Among 11 crystals of space group R3m, I looked for one with a band gap of 1.89 eV, within 0.07 eV, calculating one at a time with HSE03 in VASP. The crystal structures were relaxed with PBE before these calculations.

For guidance I had the mean atomic mass of all candidates already, as in this table.

```
candidate  mean atomic mass (u)
HgPbTe2                   165.7
Al5As3P2                   42.2
BaCeO2F2                   57.9
Hf4SeS7                    84.8
Al4AsP3                    34.5
BeSnAs2                    69.4
BePbAs2                    91.5
In2AsP                     83.9
Ga3B2P5                    38.6
Al2Ga3P5                   41.8
Si3Ge                      39.2
```

For crystals of space group R3m, previous results suggest that the mean atomic mass and the band gap mostly move in opposite directions. Candidates with a higher mean atomic mass should therefore have a smaller band gap, and I chose on that basis. First up was Ga3B2P5, with a result of 1.25 eV. That is too low, so the next candidate needed a lower mean atomic mass: Al4AsP3, with 34.5 u. It gave 1.85 eV. That puts it within the tolerance, so I stopped the search with this crystal.